Suppose we need the mean nearest-neighbour distance of Ti5S8 (C2/m) to be 2.3882 Å, within 0.0010 Å. Calculations with PBEsol in GPAW 26.7.0 tell us which biaxial strain in the (001) plane achieves this. Calculations are available only at the following settings: -1.2, 0, +1.2 and +2.4 %.

The search opens with a run at 0 %, which gives 2.3972 Å.

The value so far is too high. Since stretching a crystal usually moves its atoms apart, the next setting to try is −1.2 %, which gives 2.3887 Å.

With that, the target is met within the tolerance, and the search ends.